# Candidates among crystals of space group I-4 for a specified effective electron mass

Question: which of 9 crystals of space group I-4 reaches an effective electron mass of 0.494 mₑ, within 0.020 mₑ? I compute candidates one by one using AM05 in SIESTA. Known minimum direct gaps from earlier calculations, one per candidate:

```
candidate   minimum direct gap (eV)
Na2AlGaS4                       3.2
NaAl2AgTe4                      1.6
Ga2CdO4                         1.8
Sc2AlGaN4                       2.9
CaIn2Te4                        1.5
AlGaIn2N4                       1.1
Li3AgH8N4                       2.1
AlGaAu2S4                       0.5
LiAl2AgTe4                      1.9
```

Guide for the choice: in earlier results for crystals of space group I-4, crystals with a larger minimum direct gap have mostly had a larger effective electron mass.

1. The first candidate is NaAl2AgTe4, and its effective electron mass comes out as 0.158 mₑ.
2. Below the target, so the next candidate should have a larger minimum direct gap. Li3AgH8N4, at 2.1 eV, gives 0.503 mₑ.

This is the crystal I was looking for, so the search ends here.